For MnO2 (P4_2nm), the biaxial strain in the (001) plane is varied until the density is within 0.020 g/cm³ of 5.117 g/cm³. All runs use r2SCAN in VASP. No runs are provided outside the set -1.5, 0, +1.5 and +3 %.

At -1.5 %, the first calculation yields 5.330 g/cm³.

Value so far: too high. Physically, stretching a crystal usually lowers its density. The search therefore moves to +1.5 %, with the result 5.128 g/cm³. The result matches 5.117 g/cm³ within the tolerance. The search ends after two runs.